At which pressure does GeSn2C2 (Imm2) have a volume per atom of 17.13 Å³, within 0.02 Å³? The calculations below, done with rev-vdW-DF2 in VASP, answer this. Settings other than 0, 0.5, 1 and 1.5 GPa cannot be run.

Starting at 0 GPa gives 17.57 Å³. The value so far is too high. Since pressure lowers the volume per atom, the next run was 1 GPa, which gave 17.28 Å³. The last two runs give a linear estimate of about 1.52 GPa. The next run is at 1.5 GPa, the nearest setting, and gives 17.14 Å³. That is within the tolerance of the target, so the search ends here.